**Matching a target Debye temperature within crystals of the CsCl type**

Calculations with PET-MAD-S 1.6 in UPET 0.3.1 are used, one candidate at a time, to find which of 14 crystals of the CsCl type reaches a Debye temperature of 334 K, allowing 9 K. Earlier calculations have already provided the volume per atom of every candidate, summarised in the table that follows.

```
candidate  volume per atom (Å³)
CaPd                      21.45
WMo                       15.91
CaCd                      27.68
ScRu                      16.31
LaCd                      30.09
TiOs                      14.74
LaTe                      30.75
TlI                       38.57
MgAg                      17.97
InRh                      16.50
MgRh                      14.71
ScAg                      20.04
LiHg                      17.92
LuAu                      21.31
```

Earlier results for crystals of the CsCl type point to a tendency for the Debye temperature to be lower when the volume per atom is larger, and the search makes use of this. The search opens with MgAg, for which the result is 276 K. As the result is too low, the search moves to a smaller volume per atom and takes TiOs (14.74 Å³), which comes out at 366 K. Following a straight line through the last two results, the target should lie at a volume per atom of about 15.89 Å³. The nearest candidate still available is WMo, with 15.91 Å³, and it gives 340 K. With this the result falls inside the tolerance, which identifies the crystal that was looked for.